Finding the biaxial strain in the (010) plane that gives Li2PNO2 (Cmc2_1) a target maximum zone-centre phonon frequency without LO shift

At which biaxial strain in the (010) plane does the maximum zone-centre phonon frequency without LO shift of Li2PNO2 (Cmc2_1) come to 1064 cm⁻¹, within 1 cm⁻¹? Calculations with PBEsol in the unnamed plane-wave code answer the question. For this question, the data set offers runs at 0, +1, +2 and +3 % and nowhere else.

We start at 0 % and obtain 1083 cm⁻¹. A value that is too high at the outermost setting leaves only one direction open. The search therefore tries +1 % next and obtains 1073 cm⁻¹. A linear estimate from the last two runs puts the target near +1.9 %. We run at +2 %, the closest setting available, and obtain 1064 cm⁻¹. With this result inside the tolerance, the search is complete.